# Minimum direct gap screening across crystals of four elements

Sought: a crystal, out of 9 crystals of four elements, whose minimum direct gap is within 0.06 eV of 1.21 eV. Method: PBE. Program: VASP. One candidate per run.

Values of the formation energy from earlier calculations are given for each candidate in the table below.

| candidate | formation energy (eV/atom) |
|---|---|
| Na2AsH2Cl (Pm) | -0.577 |
| HfTi2GeO8 (Cm) | -2.792 |
| HfSiGe2O6 (P4/mmm) | -1.902 |
| LuSc3AlN5 (R3m) | -1.698 |
| LaSc2BiO6 (I-42m) | -2.859 |
| RbKGeF6 (P3m1) | -2.739 |
| Y2Sc2InN5 (R3m) | -1.353 |
| MgPbTeSe (R3m) | -0.718 |
| Mg2ZnPbTe4 (R3m) | -0.578 |

For crystals of four elements, earlier results indicate that the minimum direct gap is mostly smaller when the formation energy is higher. This is used to select candidates.

The first candidate is HfSiGe2O6. Its minimum direct gap comes out as 1.34 eV. Since the result exceeds the target, the search turns to Y2Sc2InN5, whose formation energy is higher, at -1.353 eV/atom. Its result is 1.24 eV. With a deviation from 1.21 eV inside the tolerance, this crystal is the one sought.